**Search among sheets that contain selenium for a target electron affinity**

This section describes a search among 8 sheets that contain selenium for an electron affinity of 5.62 eV, with a tolerance of 0.05 eV. Calculations are performed with PBEsol+D3(BJ) in PySCF 2.15.1, one candidate at a time. These calculations were performed on structures that had already been relaxed at the PBE+D3(BJ) level. Earlier calculations provide the band gap for each candidate. These values are collected below.

```
candidate            form  band gap (eV)
GaSe             2 layers           1.34
BiSb3Te4Se2      2 layers           0.39
Bi2Se3       single layer           0.87
GeSnSe2S2    single layer           0.22
Al2SeS           2 layers           1.60
In2SeS           2 layers           1.11
SnSeS        single layer           0.87
InSe             2 layers           0.95
```

Among sheets that contain selenium, earlier results show that the electron affinity is mostly smaller where the band gap is larger. The candidates are chosen with this in mind.

1. A first calculation is made for In2SeS, yielding 4.72 eV.
2. This result is below the target, so a crystal with a smaller band gap is taken next: BiSb3Te4Se2, whose band gap is 0.39 eV. It gives 4.50 eV.
3. Contrary to expectation, BiSb3Te4Se2 gives a value further from the target. This indicates that the band gap is not all that counts, and further candidates are considered. A smaller band gap is sought in the next candidate because the last result lies below the target. This leads to GeSnSe2S2, with 0.22 eV, which gives 5.61 eV.

The target is thereby met within the tolerance, and this crystal is taken as the one looked for.